**Crystals of space group Pmn2_1: screening for a given effective hole mass**

Goal: find which of 14 crystals of space group Pmn2_1 comes to an effective hole mass of 1.78 mₑ, within 0.06 mₑ. I ran PBE in VASP, one candidate after another. From earlier calculations I have the minimum direct gap for every candidate:

| candidate | minimum direct gap (eV) |
|---|---|
| Zn6TeCN2 | 0.6 |
| CdPbSe2 | 1.3 |
| Li3PO4 | 6.0 |
| HfTiNi2Sn2 | 0.4 |
| ZrGeO4 | 1.8 |
| RuTeSe | 0.8 |
| OsAsP | 1.0 |
| TaVS5 | 0.7 |
| Al4SiGeS10 | 2.1 |
| Li2AlAgN2 | 0.4 |
| HfGeO4 | 1.9 |
| GaInN2 | 0.3 |
| Li3SbO4 | 2.7 |
| Sc2ZrPbO6 | 3.1 |

For crystals of space group Pmn2_1, earlier results point to a pattern: a larger minimum direct gap usually comes with a larger effective hole mass. That is what I went by here. The first candidate is TaVS5, and its effective hole mass comes out as 1.14 mₑ. That is too low, so next is a crystal with a larger minimum direct gap: HfGeO4, with 1.9 eV. It gives 1.80 mₑ. This crystal fits the target within the tolerance, and I stopped the search after two runs.